The question here is the biaxial strain in its plane at which the maximum zone-centre phonon frequency without LO shift of Al2BN3 (single layer) comes to 1204.3 cm⁻¹, within 10.0 cm⁻¹. It is answered by calculations with PBEsol in VASP. Calculations can be done at -2, -1, 0, +1 and +2 % and at no other setting.

A first calculation at 0 % yields 1147.9 cm⁻¹. The result falls short of the target, and a single run gives no direction. A second run at +2 % yields 1046.3 cm⁻¹. By a linear estimate from the last two runs, the target lies at about -1.1 %. The next run is at -1 %, the nearest available setting, and gives 1201.7 cm⁻¹. With this value the target of 1204.3 cm⁻¹ is met, and no further run is needed.

For reference, the runs are listed below in the sequence in which they were performed.

```
strain (%)  max. phonon at Γ, no LO shift (cm⁻¹)
0                                         1147.9
2                                         1046.3
-1                                        1201.7
```